The aim of this part of the work was to locate the biaxial strain in the (11-20) plane for which the density of RhRu (R-3m) equals 12.450 g/cm³ within a tolerance of 0.020 g/cm³. The calculations were carried out with PBE in CP2K 2026.2. Since runs are possible only at -2.25, -1.5, -0.75 and 0 %, the answer is restricted to these values.

The search started from -0.75 %, which gives a value of 12.208 g/cm³. It is known that stretching a crystal usually lowers its density. As the current result was too low, this pointed to -1.5 % as the next setting, and the run there gave 12.337 g/cm³.

A straight line through the last two results reaches the target at about -2.16 %. The nearest available setting is -2.25 %, which gives 12.463 g/cm³. The result is thus within the tolerance, and the search concluded after three runs in total.